**Finding the biaxial strain in its plane at which NbTe2 (single layer) reaches a chosen film height**

For NbTe2 (single layer), the question is what biaxial strain in its plane gives a film height of 3.61 Å, within 0.01 Å. Runs at different settings were calculated in GPAW with rSCAN. No settings other than -1.2, 0, +1.2 and +2.4 % can be used in the calculations.

The first run, at 0 %, gives 3.64 Å. This is higher than the target. To see which direction helps, a second run is made at +2.4 %, with a result of 3.58 Å. Drawing a straight line through the last two results puts the target at about +1.2 %. The closest available setting is +1.2 %, and there the value is 3.61 Å. This meets the target of 3.61 Å within the tolerance, and the search ends.